The mean nearest-neighbour distance of ScInCdO4 (R3m) depends on the pressure. Which pressure gives 2.06 Å, within 0.01 Å? PET-MAD-S 1.6 calculations in UPET are used to find out. Runs are available only at 0, 3, 6 and 12 GPa.

The first run is at 0 GPa. It gives 2.11 Å. The value so far is too high. Since pressure usually brings the atoms closer together, the next setting is 6 GPa. It gives 2.08 Å. A straight line through the last two runs reaches the target at about 10.0 GPa. The nearest setting available is 12 GPa. It gives 2.06 Å. That is close enough to 2.06 Å. Search done after three runs.